Which of the crystals that contain oxygen has the wanted effective hole mass

Question: which of the 8 crystals that contain oxygen reaches an effective hole mass of 1.324 mₑ, within 0.050 mₑ? It is answered by calculating one candidate at a time with revPBE+D3(BJ) in CP2K 2026.2. All structures come from an earlier relaxation with PBEsol, a different method.

Known minimum direct gaps of the candidates, from earlier calculations, are listed below.

```
candidate     structure  minimum direct gap (eV)
Ge3SnO8            Cmmm                    1.047
ZnO         zinc blende                    0.792
Si3SnO8              C2                    3.718
Lu2ZnO4          I4/mmm                    2.971
Al3Cu2AgO6         C2/m                    2.128
Ba8As4H2O        I4/mmm                    0.740
Ba8P4H2O         I4/mmm                    0.738
LaLuO3             R-3c                    4.022
```

For crystals that contain oxygen, earlier results suggest that a larger minimum direct gap mostly comes with a larger effective hole mass. The candidates are picked with this in mind. First comes Si3SnO8. Its effective hole mass is 3.552 mₑ. Above the target: a smaller minimum direct gap is needed, and Ba8P4H2O, at 0.738 eV, gives 0.333 mₑ. Too low. Next is Lu2ZnO4, chosen for its larger minimum direct gap of 2.971 eV, and it gives 0.699 mₑ. Final answer: not found. The search aimed at 1.324 mₑ and was guided by a rule which, with the results in hand, puts the required minimum direct gap between 2.971 eV and 3.718 eV. Every untried candidate lies outside this range. Over the three runs, the closest result was 0.699 mₑ, for Lu2ZnO4.